Which of these 11 crystals of two elements has a transverse speed of sound of 2.382 km/s, within 0.040 km/s? We calculate the transverse speed of sound for one candidate at a time, using MACE-MPA-0 in MACE 0.3.16. The table below lists the volume per atom for each candidate, taken from earlier calculations.

| candidate | structure | volume per atom (Å³) |
|---|---|---|
| GaCo | CsCl type | 11.97 |
| Bi5Sb3 | R3m | 35.40 |
| NiPd | P4/nmm | 13.27 |
| Ni3Pd | Cu3Au type | 12.13 |
| ScCu | CsCl type | 17.34 |
| Al4Rh3 | Cm | 15.05 |
| YIr5 | P6/mmm | 17.57 |
| PtSe2 | Pa-3 | 19.98 |
| GeS | R3m | 21.01 |
| BaLi5 | P6/mmm | 28.68 |
| YZn2 | cubic Laves | 19.01 |

For crystals of two elements, a larger volume per atom mostly goes with a lower transverse speed of sound, as earlier results show. That helps us decide which candidate to try.

1. Our first candidate, GaCo, gives 2.925 km/s.
2. That is too high, so next we try a crystal with a larger volume per atom: PtSe2, whose volume per atom is 19.98 Å³. It gives 1.801 km/s.
3. A linear estimate based on the last two results points to a volume per atom of about 15.84 Å³. We pick Al4Rh3, whose volume per atom of 15.05 Å³ is nearest among the remaining crystals, and get 2.730 km/s.
4. If we draw a straight line through the last two results, the target falls at a volume per atom of about 16.90 Å³. The closest remaining candidate is ScCu (17.34 Å³), which gives 2.852 km/s.
5. Here the rule of thumb fails, since ScCu gives a value further from the target. The volume per atom is not all that matters, so we keep searching. To bring the value down, we go to a crystal with a larger volume per atom: YZn2, at 19.01 Å³. This gives 2.395 km/s.

So this is the crystal we were looking for, and the search stops here after five runs.